### Density of Ti (P6/mmm) as a function of pressure

We want the pressure at which Ti (P6/mmm) has a density of 4.73 g/cm³, to within 0.02 g/cm³. The runs below use vdW-DF in SIESTA 5.4.2. For this question, the choice is limited to 0, 3, 6 and 12 GPa, since those are the only settings at which runs are possible.

We start at 0 GPa. This gives 4.52 g/cm³.

At this point the result is too low. It is known that pressure raises the density. Following that, the next run uses 6 GPa, and the value there is 4.74 g/cm³.

That meets the target within the tolerance, which ends the search after two runs.

For reference, interpolating between the runs puts exactly 4.73 g/cm³ at about 5.73 GPa.